For Na2Zn2SiSe (P4mm), we need the biaxial strain in the (001) plane at which its mean nearest-neighbour distance comes to 2.658 Å within 0.002 Å. We find it with PBEsol runs in GPAW. Runs can only be done at -3, -1.5, 0, +1.5 and +3 %.

We start at +3 % and obtain 2.695 Å.

So far the result is too high. Given that stretching a crystal usually moves its atoms apart, +1.5 % is the natural next step, and it gives 2.683 Å.

Next, a linear estimate: about −1.6 %. The nearest available setting is −1.5 %, and it gives 2.659 Å.

The target of 2.658 Å is thus met within the tolerance after three runs.